For Si3C (P-4m2), I look for the biaxial strain in the (001) plane at which the maximum zone-centre phonon frequency without LO shift comes to 617 cm⁻¹, within 2 cm⁻¹, using r2SCAN in VASP. The available runs cover 0, +1.2, +2.4 and +3.6 %, with nothing in between.

The first result, at 0 %, is 633 cm⁻¹. The first run was made at an extreme of the available settings, and the value obtained was too high. Only the settings on one side therefore remain, and +2.4 % is taken next. It gives 604 cm⁻¹. The linear estimate from the last two runs puts the target at about +1.3 %. At +1.2 %, the closest setting I can use, the value is 618 cm⁻¹. That is within the tolerance, and the search stops here.

For reference, this table collects every run from the text above, in the order in which I ran them.

```
strain (%)  max. phonon at Γ, no LO shift (cm⁻¹)
0                                            633
2.4                                          604
1.2                                          618
```